The aim is to find the share of Te replaced by Se at which WMoTe4 (single layer) reaches a lattice parameter b of 6.04 Å, to within 0.02 Å. We use PBEsol calculations, run in the unnamed plane-wave code. We can only run the calculation at 0, 25, 50, 75 and 100 %.

The first run, at 100 %, gives 5.89 Å.

A first run at the outermost setting gave a value that was too low. The only way to go from there is toward the other end, so we tried 50 % next and got 6.22 Å.

A straight line through the last two runs reaches the target at about 77 %. The nearest available setting is 75 %, which gives 6.04 Å.

That is inside the tolerance for a target of 6.04 Å, so we stop after three runs.